We are looking for a crystal among 10 films that contain sulfur whose ionisation energy is 5.09 eV to within 0.06 eV. The ionisation energy is calculated for one candidate after another, using rSCAN in GPAW 26.7.0. Before these calculations, the structures had been relaxed with another method, PBEsol.

The following table gives, for each candidate, the band gap found in earlier calculations.

| candidate | crystal structure | film | band gap (eV) |
|---|---|---|---|
| Zn3Se2S(100) | Cmc2_1 | 11.7 Å | 2.7 |
| GaInTeS(100) | Pmn2_1 | 8.2 Å | 0.6 |
| In2CS(11-20) | R3m | 7.6 Å | 0.8 |
| LiGaS2(10-10) | P-3m1 | 18.3 Å | 1.7 |
| BaCu2S2(100) | I4/mmm | 3.9 Å | 0.6 |
| CuAsS(010) | Pnma | 5.6 Å | 1.1 |
| ZnHgSeS(11-20) | P3m1 | 8.0 Å | 1.7 |
| GaInS3(010) | Cc | 13.3 Å | 1.9 |
| Zn3Te2S(11-20) | P3m1 | 6.2 Å | 2.1 |
| GeS2(110) | I-42d | 9.8 Å | 2.3 |

A useful guide here comes from earlier results for films that contain sulfur. In these, a larger band gap is mostly found together with a higher ionisation energy, and we chose candidates accordingly. The first candidate is BaCu2S2(100), and its ionisation energy comes out as 2.22 eV. The result is below the target. Following the rule of thumb, we turn to a larger band gap and try Zn3Te2S(11-20) (2.1 eV), which gives 5.72 eV. Drawing a straight line through the last two results, we expect the target near a band gap of 1.8 eV. The closest remaining candidate is GaInS3(010) (1.9 eV), which yields 6.27 eV. The result for GaInS3(010) does not fit the rule of thumb, since it lies further from the target than before. More than the band gap must play a part, so we keep searching. Since we are above the target, we look for a smaller band gap. For CuAsS(010) it is 1.1 eV, and the result is 5.13 eV. This is the crystal we were looking for, so the search ends here after four runs.